### Adjusting strain along [0001] under uniaxial stress to obtain a given uniaxial stress for AuPt (WC type)

Calculations with PBEsol, run in SIESTA, are used to locate the strain along [0001] under uniaxial stress at which the uniaxial stress of AuPt (WC type) comes to 1.878 GPa, with a tolerance of 0.300 GPa. Calculations are available at -1, -0.5, +0.5 and +1 % and at no other settings.

The first run, at -0.5 %, gives -1.313 GPa. With the current result too low, the next step follows from the fact that more stretching needs more tensile stress. That step is +0.5 %, and its value is 1.211 GPa. The last step went in the right direction but not far enough, so the next run goes further, to +1 %. It gives 2.466 GPa. Although the results for the neighbouring settings +0.5 % and +1 % enclose the target of 1.878 GPa, both remain outside the tolerance. The best of them is +1 %, which gives 2.466 GPa. By linear interpolation the target would be reached at about +0.77 %.